CaLiGaAs2 (P3m1): control of the mean nearest-neighbour distance by variation of the biaxial strain in the (0001) plane

The question addressed here is which biaxial strain in the (0001) plane yields a mean nearest-neighbour distance of 2.5934 Å for CaLiGaAs2 (P3m1), within 0.0020 Å. It is answered by PBE calculations in CP2K. The settings accessible to the calculations are restricted to -3.6, -2.4, -1.2 and 0 %.

The initial run is performed at 0 % and gives 2.6051 Å. It is known that stretching a crystal usually moves its atoms apart. With the value so far too high, -1.2 % was therefore calculated next, giving 2.5924 Å. This is within the tolerance of the target, 2.5934 Å, and the search was ended after two runs. Interpolating between the results, a value of exactly 2.5934 Å corresponds to a setting of approximately -1.11 %.